Using VASP with rev-vdW-DF2, we calculate the formation energy of one candidate at a time until one of the 9 crystals of space group P2_1/m comes within 0.040 eV/atom of −1.204 eV/atom.

From earlier calculations we already know the volume per atom of every candidate. These values are collected in the following table.

```
candidate  volume per atom (Å³)
NbPtSe4                   21.59
ZnSnO2                    15.40
CdSnO2                    17.35
GeSnTe2                   30.11
GeBiSbTe4                 31.87
CrCoS2Br2                 20.77
ZrPtSe4                   23.57
ReWSe4                    21.08
Ge4Sb3Br3                 29.12
```

Earlier results for crystals of space group P2_1/m suggest a trend: a larger volume per atom usually comes with a higher formation energy. The choice of candidates follows this trend. For ZnSnO2, our first candidate, the calculation gives −1.344 eV/atom. Too low. We therefore choose CdSnO2, with a larger volume per atom of 17.35 Å³, and obtain −1.225 eV/atom. That is within the tolerance, so this crystal is the one we wanted.